# Search over pressure for a set band gap in AlGaIn4As6 (Cm)

At what pressure does the band gap of AlGaIn4As6 (Cm) reach 0.16 eV, within 0.02 eV? Calculations with LDA in VASP answer this. The settings that can be computed are 0, 2, 3 and 4 GPa.

The first run, at 0 GPa, gives 0.00 eV. An extreme setting was tried first. The value it gave was too low. Only one direction is left open. With 3 GPa, the value is 0.25 eV. By a straight line through the last two results, the target lies at about 1.9 GPa. 2 GPa is the nearest setting that can be used. It gives 0.17 eV. That is within the allowed distance from 0.16 eV. The search is complete.

The complete set of runs is tabulated here in sequence.

| pressure (GPa) | band gap (eV) |
|---|---|
| 0 | 0.00 |
| 3 | 0.25 |
| 2 | 0.17 |